The aim is to identify, among 9 crystals of three elements, a crystal whose Debye temperature is 596.9 K to within 10.0 K. Candidates are calculated one after another with PBEsol using VASP. The mean nearest-neighbour distance of each candidate is known from earlier calculations and is listed below.

```
candidate,structure,mean nearest-neighbour distance (Å)
MgHg3Se4,Pm,2.6199
GeSnO4,Cmmm,1.9289
RbZn4As3,P4/mmm,2.6440
YNiBi,half-Heusler,2.7669
KTaSe3,cubic perovskite,2.7335
TaAlPt,half-Heusler,2.6026
Ga3InS4,Pm,2.3546
SrPdTe,I4_1md,2.8729
Sc3SnN,Pm-3m,2.3870
```

The choice of candidate is guided by earlier results for crystals of three elements: where the mean nearest-neighbour distance is larger, the Debye temperature is mostly lower. The first candidate is Sc3SnN, with a Debye temperature of 512.1 K. This result is too low. A crystal with a smaller mean nearest-neighbour distance is therefore next. This is Ga3InS4, with a mean nearest-neighbour distance of 2.3546 Å. It gives 279.5 K. For Ga3InS4, the value departed from the target against expectation, which indicates that the mean nearest-neighbour distance is not the only relevant factor. Since the result is below target, GeSnO4 is chosen for its smaller mean nearest-neighbour distance of 1.9289 Å. It gives 602.0 K. This value lies within the tolerance, which identifies the crystal sought. The search stops after three runs.